The question for Al3Tl3SbAs2P3 (P31m) is at which pressure its minimum direct gap reaches 1.03 eV, within 0.03 eV. We answer it with B3LYP calculations in VASP. The geometries were taken as relaxed with PBEsol, a different method from the one used for these results. Keep in mind that the calculations can only be done at 0, 2, 4 and 8 GPa.

Our first run is at 8 GPa. It comes out at 1.56 eV. Too high at the very first setting, which was already at the edge of the range. So the search can only continue on one side, and 4 GPa is the next stop. It returns 1.33 eV. A linear estimate from the last two points puts the target near −1.2 GPa, so we run the closest setting, 0 GPa, and get 1.03 eV. The search ends here, since this is within the tolerance. Total: three runs.